## Setting the volume per atom of In5As2P3 (R3m) by biaxial strain in the (0001) plane

Calculations with PET-OMat-S in UPET were run to find the biaxial strain in the (0001) plane that brings the volume per atom of In5As2P3 (R3m) to 28.13 Å³, within 0.10 Å³. Only the following settings are available for the runs: -2.4, -1.2, 0, +1.2 and +2.4 %.

Starting at 0 %, the calculation yields 27.70 Å³. It is known that stretching a crystal usually gives it more volume. As the current value is too low, the next setting is +2.4 %, and it gives 28.69 Å³.

According to a straight line through the last two runs, about +1.0 % should meet the target. The run at +1.2 %, the closest setting, gives 28.19 Å³. That is close enough to 28.13 Å³, so the search stops after three runs.